### Search for a target longitudinal speed of sound among crystals that contain zinc

Among 14 crystals that contain zinc, a crystal with a longitudinal speed of sound of 3.802 km/s, within 0.100 km/s, was sought by calculating the longitudinal speed of sound of one candidate after another with LDA in SIESTA.

For each candidate, the volume per atom had already been calculated. These values are as follows.

```
candidate          structure  volume per atom (Å³)
Zn5Hg2TeS6               R3m                 21.74
ZnTe               rock salt                 22.57
YZn                CsCl type                 20.60
Mg2ZnCdO4               R-3m                 10.01
TiZn3             Cu3Au type                 13.51
Zn3CuS4                P-43m                 18.36
ZnCdHgSe3               P3m1                 25.38
ZnCd2F6                P-3m1                 11.64
YZn                     R-3m                 22.87
Zn3Pd                  P-6m2                 13.36
Zn2AsBr                 P3m1                 24.14
MgZnSn2O6                 R3                 11.20
ZnCd3S4                P-43m                 22.29
ZnTlF3      cubic perovskite                 13.24
```

In earlier results for crystals that contain zinc, the longitudinal speed of sound mostly falls as the volume per atom rises, and this relation guided which candidate came next.

1. For Zn3Pd, the first crystal calculated, the longitudinal speed of sound is 4.870 km/s.
2. Too high a value calls for a larger volume per atom, so Zn3CuS4, with 18.36 Å³, follows and gives 5.268 km/s.
3. Against the general tendency, Zn3CuS4 lies further from the target, indicating that other factors besides the volume per atom play a part. Since the value exceeds the target, the next candidate is ZnCdHgSe3, whose volume per atom is larger at 25.38 Å³. Its result is 3.553 km/s.
4. From the last two results, a linear estimate points to a volume per atom of about 24.36 Å³. Among the crystals not yet calculated, Zn2AsBr lies nearest, at 24.14 Å³, and gives 3.416 km/s.
5. For Zn2AsBr, the value went in the opposite direction to that expected, so the volume per atom alone does not determine the outcome. Since the value falls short of the target, the next candidate is ZnCd3S4, whose volume per atom is smaller at 22.29 Å³. Its result is 4.561 km/s.
6. Drawing a straight line through the last two points suggests a volume per atom of roughly 23.52 Å³, and YZn (R-3m), at 22.87 Å³, is the closest candidate left. Its value is 3.745 km/s.

Its result meets the target of 3.802 km/s within the tolerance, which identifies it as the crystal sought.